**Screening of crystals with the wurtzite structure by band gap**

A band gap of 0.5 eV, within 0.1 eV, was sought among 8 crystals with the wurtzite structure by calculating one candidate at a time with RPBE in GPAW 26.7.0. Before the present calculations, all structures had been relaxed using PBE.

For all candidates, the mean atomic mass is known in advance, as listed below.

```
candidate  mean atomic mass (u)
InSb                     118.29
SiGe                      50.36
InAs                      94.87
SiC                       20.05
InN                       64.41
SiSn                      73.40
BeTe                      68.31
AlN                       20.49
```

Among crystals with the wurtzite structure, a higher mean atomic mass has been found in earlier results to go mostly with a smaller band gap, and the choice of candidates was guided accordingly.

1. First, SiC was calculated, yielding a band gap of 2.3 eV.
2. As the value exceeded the target, InN, whose mean atomic mass is higher at 64.41 u, was calculated next and gave 0.0 eV.
3. A straight line through the last two results places the target at a mean atomic mass of about 54.77 u. Of the remaining candidates, SiGe comes nearest (50.36 u), and it gave 0.5 eV.

With this, the sought crystal was found after three runs in total.